### Adjusting the share of Al replaced by Ga to obtain a given mean nearest-neighbour distance in Al2O3 (C2/m)

At which share of Al replaced by Ga does the mean nearest-neighbour distance of Al2O3 (C2/m) come to 1.870 Å, within 0.004 Å? I answered this with calculations using PET-OMAD-S in UPET 0.3.1. Only 0, 25, 50, 75 and 100 % can be used as settings.

I started at 50 %, which gives 1.847 Å. This is below the target, and a single run does not show which way to go, so I made a second run at 100 %. It gives 1.868 Å. This is within the tolerance of the target, so I stopped the search here.